## A beginner's guide to choosing among crystals of space group P-3m1 by minimum direct gap

We want to find, among 8 crystals of space group P-3m1, a crystal with a minimum direct gap of 1.393 eV, allowing 0.030 eV either way. The minimum direct gap is calculated for one candidate after another with r2SCAN in GPAW. The structures used here were relaxed beforehand with rev-vdW-DF2, another method. Each candidate's mean atomic mass is known in advance and appears in the table.

| candidate | mean atomic mass (u) |
|---|---|
| WTeSe | 130 |
| Sc2GeSb2S7 | 53 |
| BSbN2 | 40 |
| Sc4GeTe7 | 95 |
| Sc2GeSb2Se7 | 80 |
| Sc2Ge2Se5 | 70 |
| Sc2GeSb2Te7 | 108 |
| NiO2 | 30 |

Among crystals of space group P-3m1, earlier results show that the minimum direct gap is mostly smaller when the mean atomic mass is higher. This guides our choice of candidate. First up is Sc4GeTe7, for which we obtain 1.183 eV. Since the value falls short, we look for a lower mean atomic mass. Sc2GeSb2Se7 has 80 u, and its result is 0.576 eV. With Sc2GeSb2Se7, the search moved away from the target despite the rule of thumb. The mean atomic mass does not decide everything, and we continue. To bring the value up toward the target, we try NiO2, with a lower mean atomic mass of 30 u. The result is 1.376 eV. This is within the tolerance of the target, so this crystal is the one we were looking for.